**A search over crystals of space group P4/mmm for a set density**

We have 11 crystals of space group P4/mmm. We look for one with a density of 3.4 g/cm³, within 0.3 g/cm³. Each candidate is calculated separately with PBE, using the unnamed code. The mean atomic mass is known in advance for each crystal. Here are the values.

| candidate | mean atomic mass (u) |
|---|---|
| B3Sb2P | 51.2 |
| ReB | 98.5 |
| Mg3ZrN | 35.6 |
| TaAgC | 100.3 |
| ZnCd2Te3 | 112.2 |
| HfTi2Ge3 | 82.0 |
| Li4SiN | 11.6 |
| Si3O2 | 23.3 |
| Zn4BeO | 47.8 |
| Rb2Hg | 123.8 |
| LaF5 | 39.0 |

Earlier results for crystals of space group P4/mmm show that those with a higher mean atomic mass mostly have a higher density. We use this to choose the next candidate.

1. The first candidate is ReB. Its density comes out as 13.8 g/cm³.
2. The result lies above the target. So we turn to Li4SiN, which has a lower mean atomic mass of 11.6 u. Its value is 1.4 g/cm³.
3. A linear estimate from the last two results gives a mean atomic mass of about 25.6 u. Among the crystals left, Si3O2 is nearest, at 23.3 u. There we get 3.0 g/cm³.
4. The last two results define a straight line. On it, the target falls at a mean atomic mass of about 26.2 u. Mg3ZrN comes closest, with 35.6 u, and gives 2.7 g/cm³.
5. For Mg3ZrN the value moved the wrong way. The rule of thumb fails here. The mean atomic mass alone does not decide the result. We continue. We are too low. A crystal with a higher mean atomic mass should help. LaF5 has 39.0 u and gives 3.4 g/cm³.

So this is the crystal we wanted. The search took five runs.